**Finding a target maximum zone-centre phonon frequency without LO shift among crystals of space group P3m1**

This search looks for a crystal with a maximum zone-centre phonon frequency without LO shift of 883.96 cm⁻¹, within 20.00 cm⁻¹, among 10 crystals of space group P3m1. Each candidate in turn gets a PET-OMAD-S calculation in UPET.

For each candidate, earlier calculations supply the mean nearest-neighbour distance, shown in the table that follows.

```
candidate  mean nearest-neighbour distance (Å)
HgSnAsN                                   2.26
GaInAsP3                                  2.41
ZrSi4C5                                   1.91
HfMoC                                     2.17
NbWSi2C4                                  1.94
GeSn4C                                    2.41
Al3Ga2BP6                                 2.26
Ag9Au5                                    2.85
Hf2TaC2N                                  2.23
TaV2RuCN3                                 2.08
```

For crystals of space group P3m1, earlier results indicate that the mean nearest-neighbour distance and the maximum zone-centre phonon frequency without LO shift mostly move in opposite directions. The search therefore picks candidates by their mean nearest-neighbour distance.

A calculation on GeSn4C opens the search and returns 567.75 cm⁻¹. This is too low, so the next candidate has a smaller mean nearest-neighbour distance: ZrSi4C5, at 1.91 Å. It gives 878.39 cm⁻¹. That identifies the crystal in question, which ends the search after two runs.